## Looking through crystals that contain lithium to match a required band gap

The task was to find which of 9 crystals that contain lithium had a band gap of 1.199 eV, within 0.100 eV. The band gap was calculated with PW91 in PySCF 2.15.1 for one candidate at a time. The crystal structures used here had been relaxed beforehand with PBEsol. The table below gives the mean atomic mass of every candidate, which was known before the search.

\begin{tabular}{lrr}
\hline
candidate & structure & mean atomic mass (u) \\
\hline
LiGd & CsCl type & 82.09 \\
LiZn & CsCl type & 36.16 \\
Li2ZrN2 & P-3m1 & 26.62 \\
Li2O & antifluorite & 9.96 \\
Li3N & P6/mmm & 8.71 \\
LiNi & CsCl type & 32.82 \\
LiAu & CsCl type & 101.95 \\
Li3BiS3 & R3c & 46.57 \\
LiH & rock salt & 3.97 \\
\hline
\end{tabular}

Earlier results for crystals that contain lithium showed that those with a higher mean atomic mass mostly had a smaller band gap, and this was used to guide the choice of candidates.

The first candidate was LiNi, with a calculated band gap of 0.000 eV.

To bring the value up, a candidate with a lower mean atomic mass was needed. The choice was Li3N, at 8.71 u, and its result was 1.150 eV.

The result was within the tolerance, so this crystal was the one looked for.